This section describes a search for the pressure that brings the volume per atom of Fe6TeSe5 (R32) to 15.6 Å³, within a tolerance of 0.1 Å³. All runs used PBE in VASP 6.6.1. The setting can take only the values 0, 2, 4 and 8 GPa, and no other values were available for the calculations.

The first run, at 0 GPa, gives 17.6 Å³.

Our value is too high. We know that pressure lowers the volume per atom, so the next setting to try is 2 GPa, and it yields 17.1 Å³.

A straight line through the last two runs reaches the target at about 8.0 GPa. The nearest available setting is 8 GPa, which gives 15.6 Å³.

This is within the tolerance, so the search is complete.